The task was to find the pressure that brought the minimum direct gap of MgZn3O4 (Pm) to 1.32 eV, within 0.01 eV. Calculations were done with PBE in Quantum ESPRESSO 7.5. Only the settings 0, 2, 4, 6 and 8 GPa were accessible to the calculations.

At 0 GPa, the first result was 1.29 eV. With the first run at one end of the range and its value too low, the remaining settings all lay on one side. We ran 4 GPa next and obtained 1.35 eV. A linear estimate from the last two runs put the target near 2.0 GPa, so we ran at 2 GPa, the closest setting available. It gave 1.32 eV. The value was within the tolerance, which ended the search.